We look for the biaxial strain in the (0001) plane at which the strain normal to the plane of SnSeS (P3m1) reaches 0.95 %, within 0.20 %, using LDA in CP2K. We can run at -1.5, -0.75, +0.75 and +1.5 % only.

We start at +1.5 % and obtain −2.04 %.

So far the result is too low. Given that a crystal that is stretched in a plane usually gets thinner across it, +0.75 % is the natural next step, and it gives −0.99 %.

Drawing a straight line through the last two points puts the target near −0.64 %. We run the closest available setting, −0.75 %, and get 0.94 %.

Since this falls within the tolerance, no further run is needed.